We look among 11 crystals that contain germanium for one with a density of 5.4 g/cm³, within 0.2 g/cm³. The density is calculated for one candidate at a time, with r2SCAN in the unnamed code. We already know the mean atomic mass of all candidates. The table shows it.

| candidate | mean atomic mass (u) |
|---|---|
| Ba2ZrGeO6 (P4/mmm) | 53.5 |
| Zr2HfGeO8 (Amm2) | 46.8 |
| LaPd2Ge3 (P6/mmm) | 94.9 |
| Si3Ge (P-4m2) | 39.2 |
| Ge2SiN4 (R3m) | 32.8 |
| CaGe (Cmcm) | 56.4 |
| Zn3Si2GeP6 (C2) | 42.6 |
| TiRuGe (P-62m) | 73.9 |
| Si4Ge3C (P-43m) | 42.8 |
| SiGe2 (fluorite) | 57.8 |
| MgGeAsN (P3m1) | 46.5 |

Among crystals that contain germanium, those with a higher mean atomic mass mostly have a higher density, according to earlier results. The search uses this trend. We start with CaGe. It gives 3.8 g/cm³. Since the value is too low, we try TiRuGe. Its mean atomic mass of 73.9 u is higher. The result is 8.2 g/cm³. The last two results suggest, by a linear estimate, a mean atomic mass of about 62.8 u. SiGe2 is closest among those left, at 57.8 u. It yields 5.0 g/cm³. The search found no matching crystal. Judging by the results and the guiding rule, the wanted mean atomic mass lies between 57.8 u and 73.9 u. The untried candidates all fall outside these limits. Of the computed crystals, SiGe2 came nearest, at 5.0 g/cm³.